We search 12 crystals that contain gallium for one with a band gap of 3.9 eV, allowing 0.1 eV either way. Each candidate is calculated on its own, with PBE0 in VASP. Keep in mind that the structures were first relaxed with PBEsol, and only then were the values calculated with another method.

The mean atomic mass is already known for every candidate. Here it is:

```
candidate,structure,mean atomic mass (u)
ScGaCu2O4,P-3m1,38.22
GaBAsN,Cm,42.37
Al10GaInN12,C2/m,25.94
GaInCu2S4,I-4,54.98
AlGaS3,Cm,38.58
YSc2GaN4,C2/m,38.07
Ga2CS,P3m1,45.88
AlGa4SbAs4,I-4m2,72.73
GaAlN2,P-6m2,31.18
Sc2GaN3,Cmc2_1,33.61
ZnGa2S4,Ama2,47.58
GaIn2As3,I-4m2,87.35
```

To choose well, we use what earlier results show for crystals that contain gallium, namely that a higher mean atomic mass mostly comes with a smaller band gap.

1. The first candidate is AlGaS3, which gives 3.0 eV.
2. We are below the target, which points to a lower mean atomic mass. The next candidate is Al10GaInN12, with a mean atomic mass of 25.94 u, and it gives 5.6 eV.
3. A linear estimate based on the last two results points to a mean atomic mass of about 34.20 u. We pick Sc2GaN3, whose mean atomic mass of 33.61 u is nearest among the remaining crystals, and get 2.8 eV.
4. The linear estimate from the last two results is a mean atomic mass of about 30.60 u. Among those left, GaAlN2 is nearest at 31.18 u, and its result is 3.9 eV.

This crystal meets the target of 3.9 eV, so no more candidates need to be checked. In total the search took four runs.